Among 13 crystals of space group Pmmm, I looked for one with a shear modulus of 121.39 GPa, give or take 6.00 GPa. Each candidate was calculated separately with r2SCAN in VASP.

Here is the formation energy for each candidate, taken from earlier calculations:

```
candidate  formation energy (eV/atom)
AlNiCuIr                      -0.4247
Pb4SeS3                       -0.6716
SnSiO4                        -2.1492
Pb4Te2SeS                     -0.5348
Si3SnO8                       -2.4842
TiSi3O8                       -2.9540
GeSnO4                        -1.7914
Si3GeO8                       -2.6261
Pb4Te3Se                      -0.5400
Hf2SiSnO8                     -2.9746
Ta3AgPtW3                      0.0722
AgPtW3Mo3                      0.2499
Sn4TeSe2S                     -0.3466
```

Earlier results for crystals of space group Pmmm show that a higher formation energy mostly goes with a lower shear modulus, so that's a useful guide for picking the next candidate. First up: Pb4SeS3, with a shear modulus of 31.27 GPa. That's below the target. Next is Si3SnO8, whose formation energy is lower at -2.4842 eV/atom, and it gives 167.82 GPa. Going by a straight line through the last two results, the target sits at roughly -1.8679 eV/atom in formation energy. Next is GeSnO4 (-1.7914 eV/atom), the closest match left, at 113.17 GPa. The linear estimate from the last two results is a formation energy of about -1.8956 eV/atom. SnSiO4 comes closest among those left, with -2.1492 eV/atom, and gives 125.08 GPa. This one meets the target of 121.39 GPa, so the search ends here after four runs.